## Locating a wanted volume per atom among crystals of space group P4/mmm that contain palladium

Among 14 crystals of space group P4/mmm that contain palladium, the aim is to find a crystal with a volume per atom of 12.62 Å³, within 0.40 Å³. The calculations use r2SCAN in VASP and treat one candidate at a time.

The following table lists the candidates and their mean atomic masses, which are already known.

```
candidate  mean atomic mass (u)
ZnPd                      85.90
Hf3Pd5                   133.45
Pd4SiGe                   87.73
Cu3Pd                     74.26
Mn2CoPd                   68.81
FePd3                     93.78
MnNi6Pd                   64.19
FeNi2Pd                   69.91
BaPd2Bi2                 153.63
PdPtW6                   175.57
AuPd2Sn                  132.13
SrPdO2                    56.51
BaPd2P2                   82.42
TiPdSi2                   52.61
```

Earlier results for crystals of space group P4/mmm that contain palladium show that those with a higher mean atomic mass mostly have a larger volume per atom. This guides the choice of the next candidate.

The search starts with ZnPd, which gives a volume per atom of 13.99 Å³.

This is too high, so a crystal with a lower mean atomic mass is next: Cu3Pd, whose mean atomic mass is 74.26 u. It gives 12.44 Å³.

This crystal is the one that was looked for, and the search ends after two runs.